**Search among crystals of space group Pm for a target density**

This search determines which of 12 crystals of space group Pm reaches a density of 4.982 g/cm³ within 0.100 g/cm³. The density is obtained with rev-vdW-DF2 in VASP 6.6.1, for one candidate per run. Candidates and their known mean atomic mass:

| candidate | mean atomic mass (u) |
|---|---|
| WSeS | 98.3 |
| HfPtTeSe3 | 123.0 |
| Sn8TeSe5S2 | 96.0 |
| W3MoTe6Se2 | 130.9 |
| Ge6Sn2Se5S3 | 72.8 |
| Mo4Te2Se3S3 | 81.0 |
| TiSn3Se7S | 82.4 |
| GeSn3AsS2Cl | 75.4 |
| Ti2TeSe2S | 68.9 |
| Ti4Te7S | 93.1 |
| TaNb2PdSi4 | 73.2 |
| Ge3PbTeSe2S | 92.8 |

Selection rule, valid for crystals of space group Pm: a higher mean atomic mass mostly indicates a higher density, according to earlier results. Run 1, Ge6Sn2Se5S3: 5.103 g/cm³. Since the value exceeds the target, the search moves to a lower mean atomic mass. Ti2TeSe2S, at 68.9 u, gives 5.032 g/cm³. The search is complete: the crystal sought has been identified after two runs.